# Finding a wanted mean nearest-neighbour distance among crystals that contain arsenic

Which of 15 crystals that contain arsenic has a mean nearest-neighbour distance of 2.61 Å, within 0.03 Å? You calculate the mean nearest-neighbour distance for one candidate at a time with MACE-MPA-0 in MACE.

You start from the known mean atomic masses of the candidates, listed below.

```
candidate      structure  mean atomic mass (u)
CeGaNi2As           I4mm                 80.43
AlGaAsP            P-4m2                 50.65
AlIn5SbAs5            Pm                 91.45
Li4Mn4As3P          Amm2                 41.94
Cs2AuAsI6         P4/mmm                129.91
CaCdCoAs2          I-4m2                 72.25
ScAlAsN             P3m1                 40.22
Ga3As2P               Cm                 65.00
Ga5BAs6             P31m                 67.41
EuFe2As2          I4/mmm                 82.70
AlIn3As2N2          P3m1                 68.66
RbCd4As3          P4/mmm                 94.98
MgZnAs2O7             C2                 31.96
AlGaInAs3           P3m1                 72.72
PdSiAs      half-Heusler                 69.81
```

The choice follows a trend from earlier results for crystals that contain arsenic. Where the mean atomic mass is higher, the mean nearest-neighbour distance is mostly larger as well.

For ScAlAsN, the first candidate, you obtain 2.08 Å. The result lies below the target. You move to a higher mean atomic mass and pick CeGaNi2As (80.43 u), which yields 2.53 Å. The last two points suggest, on a straight line, a mean atomic mass of roughly 87.58 u. Among the remaining crystals AlIn5SbAs5 is closest, at 91.45 u. Its result is 2.62 Å. The value is close enough to 2.61 Å, so this crystal is the answer.